This section determines the biaxial strain in the (100) plane for which Al2Ni (C2/m) attains an in-plane stress of −3.907 GPa, to within 0.400 GPa, using PET-MAD-S 1.6 calculations in UPET. The calculations are possible at the settings -1.5, -0.75, +0.75 and +1.5 % and at no others.

The first calculation, at +0.75 %, gives 1.795 GPa.

More stretching needs more tensile stress, as is known from physics. With the current value too high, this fixes the side on which the next setting lies, and −0.75 % was therefore run. Its result was −1.828 GPa.

Drawing a straight line through the last two runs places the target near −1.61 %. The closest setting that can be used is −1.5 %, and there the result is −3.863 GPa.

The value now agrees with the target of −3.907 GPa within the tolerance, and the search is complete after three runs.

All runs described in this section appear in the following table, listed in the sequence in which they were made.

\begin{tabular}{lr}
\hline
strain (\%) & in-plane stress (GPa) \\
\hline
0.75 & 1.795 \\
-0.75 & -1.828 \\
-1.5 & -3.863 \\
\hline
\end{tabular}